# Change in volume per atom across lead-doped crystals: finding a suitable candidate

We look among 9 lead-doped crystals for one with a change in volume per atom of 1.843 %, to within 0.100 %. Each candidate is calculated separately with PBEsol in VASP.

Previous calculations provide the distance to the site's neighbours for every candidate:

| candidate | crystal structure | defect | mean distance to neighbours (Å) |
|---|---|---|---|
| InCuSe2 | I-42d | Pb-doped, cell of 32 atoms | 2.81 |
| AlGaIn2O6 | P-6m2 | Pb-doped, cell of 40 atoms | 2.17 |
| NaScO2 | R-3m | Pb-doped, +4.5% biaxial strain in the (0001) plane, cell of 28 atoms | 2.59 |
| InAlSb2 | Cm | Pb-doped, cell of 36 atoms | 3.35 |
| Ag2CO3 | P2_1/m | Pb-doped, cell of 36 atoms | 2.42 |
| Ti2InN | P6_3/mmc | Pb-doped, cell of 32 atoms | 3.01 |
| InAlN2 | R3m | Pb-doped, cell of 28 atoms | 2.32 |
| Al3Ga2InN6 | P3m1 | Pb-doped, cell of 36 atoms | 2.29 |
| Rb3InS3 | C2/m | Pb-doped, cell of 28 atoms | 2.65 |

In earlier results for lead-doped crystals, candidates with a larger distance to the site's neighbours mostly showed a smaller change in volume per atom. That trend guides the selection here. First up is Pb-doped InCuSe2, with a calculated change in volume per atom of 1.301 %. Since the value is too low, the next choice is Pb-doped Rb3InS3, whose distance to the site's neighbours of 2.65 Å is smaller. It yields 1.887 %. That meets the requirement, and this crystal is the one the search was after. The search took two runs.